For WMoS4 (P-3m1), we looked for the biaxial strain in the (0001) plane at which the volume per atom was 17.31 Å³, give or take 0.02 Å³. We ran SevenNet-0+D3(BJ) in SevenNet 0.13.0 at one setting after another. We could only run calculations at -0.5, 0, +0.5 and +1 %, so we limited the search to these settings.

As a starting point we chose 0 %. The result was 17.17 Å³. We were too low at this stage. Since stretching a crystal usually gives it more volume, we moved to +1 %, on the side that should correct this. That run gave 17.46 Å³. Using a linear estimate from the last two runs, we expected the target at about +0.48 %. The run at +0.5 %, the nearest available setting, gave 17.31 Å³. This was within the tolerance, so the search stopped here.

To review the procedure, the table below shows every run in the order in which it was performed.

| strain (%) | volume per atom (Å³) |
|---|---|
| 0 | 17.17 |
| 1 | 17.46 |
| 0.5 | 17.31 |